## The biaxial strain in the (110) plane at which TiN (rock salt) reaches a given mean nearest-neighbour distance

Search for the biaxial strain in the (110) plane that brings the mean nearest-neighbour distance of TiN (rock salt) to 2.072 Å, within 0.002 Å. The values are calculated with GFN1-xTB in tblite. Runs can be made only at -2, -1, 0, +1 and +2 %. Settings in between cannot be run.

The search begins at 0 %, with a result of 2.093 Å.

Because stretching a crystal usually moves its atoms apart and the current value is too high, the next setting to try is -1 %. This yields 2.072 Å. The result is close enough to the target 2.072 Å. No further run is needed.